# Screening crystals of space group P-3m1 that contain nitrogen by their Debye temperature

Which of 9 crystals of space group P-3m1 that contain nitrogen has a Debye temperature of 565 K, within 10 K? To find out, we calculate the Debye temperature with PET-OMAD-S in UPET 0.3.1, one candidate at a time.

To guide the search, we can use the mean atomic mass of each candidate, which is already known and given in the table.

| candidate | mean atomic mass (u) |
|---|---|
| TaNbN2 | 75.47 |
| YSc5N6 | 33.14 |
| HfW2N3 | 98.03 |
| Ti2VCN2 | 31.12 |
| Hf2VN3 | 74.99 |
| Zr2HfN3 | 67.16 |
| TiNb2N3 | 45.95 |
| TaMo3N4 | 65.60 |
| Zr2NbC2N | 52.23 |

A useful guide here comes from earlier results for crystals of space group P-3m1 that contain nitrogen. In these, a higher mean atomic mass is mostly found together with a lower Debye temperature, and we chose candidates accordingly.

First we calculate TiNb2N3, which gives 652 K. That lies above the target, so we move to Zr2NbC2N, which has a higher mean atomic mass of 52.23 u. The calculation gives 663 K. With Zr2NbC2N, the value went the wrong way, contrary to what the rule of thumb suggests. Evidently the mean atomic mass alone does not decide the outcome. We carry on. Since we are above the target, we look for a higher mean atomic mass. For Zr2HfN3 it is 67.16 u, and the result is 562 K. With this result the crystal meets the requirement, and the search stops.